For KAgBr2 (P-3m1), we look for the thickness of a film with (10-10) faces that gives a minimum direct gap of 2.089 eV (within 0.020 eV). Calculations with PBEsol in GPAW will tell us. We can only run the calculation at a fixed set of settings. These are 3.7, 7.3, 11 and 14.7 Å.

The first run is at 7.3 Å. It gives 2.341 eV.

Too high. We need a second point to see which way the value moves. At 3.7 Å it is 2.391 eV.

That moved us away from the target. We turn around and try 11 Å. The result is 2.157 eV.

We moved toward the target but stopped short. The next run is at 14.7 Å, further on. The result is 2.076 eV.

This is within the tolerance, and the search ends. In total we made four runs.